Target: a basal-plane Drude plasma energy of 7.129 eV for AlNi (CsCl type), within 0.009 eV. Calculations with PBEsol in Quantum ESPRESSO 7.5 search over biaxial strain in the (001) plane. Only the settings -1.5, -0.75, +0.75 and +1.5 % are available for runs.

The first run, at +0.75 %, gives 7.273 eV. This is above the target. To find the direction, a second run follows at -1.5 %, giving 7.124 eV. That meets the target of 7.129 eV within tolerance. The search stops here, after two runs.